# Strain along [100] under uniaxial stress required for a given volume per atom in ZrTi4N5 (I4/m)

At which strain along [100] under uniaxial stress does the volume per atom of ZrTi4N5 (I4/m) reach 10.10 Å³, within 0.01 Å³? This is determined by calculations with MACE-MPA-0 in MACE. The available settings are limited to -4.5, -3, -1.5 and 0 %.

At 0 %, 10.19 Å³ is obtained.

Because stretching a crystal usually gives it more volume, and the value obtained so far is too high, the search was moved to -1.5 %. This run gave 10.10 Å³. This is within the tolerance, and the search ends.